The aim is to find the biaxial strain in the (001) plane at which the Fermi velocity of Au (fcc) reaches 13.41 ×10⁵ m/s, within 0.01 ×10⁵ m/s. Calculations with PBEsol in VASP are used. Calculations are available only at -2.25, -1.5, -0.75 and 0 %.

The first run, at 0 %, gives 13.36 ×10⁵ m/s. With the value of the first run too low at the extreme setting, the search can proceed in one direction only. It continues with -0.75 %, giving 13.38 ×10⁵ m/s.

Continuing in the same direction, a run at -1.5 % gives 13.41 ×10⁵ m/s. This is within tolerance of the target, 13.41 ×10⁵ m/s, and the search ends after three runs.

All runs so far, in chronological order:

| strain (%) | mean Fermi velocity (×10⁵ m/s) |
|---|---|
| 0 | 13.36 |
| -0.75 | 13.38 |
| -1.5 | 13.41 |